Which of 10 crystals that contain germanium had a minimum direct gap of 2.58 eV, within 0.10 eV? To find out, we calculated the minimum direct gap of one candidate at a time, using HSE03 in the unnamed code. Before these calculations, the crystal structures had been relaxed with r2SCAN.

Before starting, we collected the known mean atomic mass of each candidate in a table.

| candidate | mean atomic mass (u) |
|---|---|
| HfTiGe2O6 (I4mm) | 46.76 |
| HfGeO3 (cubic perovskite) | 59.82 |
| Cu2HgGeS4 (I-42m) | 66.07 |
| Si3GeSn2N8 (Pm) | 36.17 |
| HfNiGe (half-Heusler) | 103.27 |
| Ti2ZnGeO6 (R3) | 32.97 |
| BaGe2PbO6 (P4/mmm) | 58.58 |
| Si5GeSn2 (Cmm2) | 56.31 |
| Si7Ge4Sn (Cm) | 50.49 |
| GeO2 (P6_422) | 34.88 |

Our choice was guided by earlier results for crystals that contain germanium. In those, a higher mean atomic mass had mostly come with a smaller minimum direct gap.

1. Our first calculation was for HfTiGe2O6, which gave 3.74 eV.
2. Too high. We moved to a crystal with a higher mean atomic mass and chose HfGeO3, at 59.82 u. Its result was 2.67 eV.

The value lay within the tolerance, so this crystal was the one, and the search was complete after two runs.